Search over 13 crystals of two elements for a basal-plane product of resistivity and mean free path of 62.31 ×10⁻¹⁶ Ω m², within 0.50 ×10⁻¹⁶ Ω m². Method: PBEsol. Program: the unnamed code. One candidate per run. From earlier calculations, the candidates have the following values of volume per atom.

| candidate | volume per atom (Å³) |
|---|---|
| NiCu2 (I4/mmm) | 10.935 |
| SrGa4 (I4/mmm) | 20.527 |
| Cu2Ag (P4/nmm) | 13.722 |
| Nb2Mo3 (I4/mmm) | 16.108 |
| CdPd (WC type) | 16.730 |
| LaGa2 (P6/mmm) | 23.087 |
| AlRh (NiAs type) | 13.761 |
| NbPt2 (I4/mmm) | 15.945 |
| AlRu (WC type) | 13.719 |
| TaB2 (I4_1/amd) | 9.018 |
| CaGe2 (R-3m) | 23.395 |
| LuC2 (I4/mmm) | 12.308 |
| WN (WC type) | 10.056 |

Trend for crystals of two elements: larger volume per atom, mostly larger basal-plane product of resistivity and mean free path. Used to guide the search.

Run 1 is SrGa4. Its basal-plane product of resistivity and mean free path comes out as 17.79 ×10⁻¹⁶ Ω m². The result is below the target. CaGe2 has a larger volume per atom (23.395 Å³) and is tried next. It gives 62.05 ×10⁻¹⁶ Ω m². This is the crystal searched for. The search ends.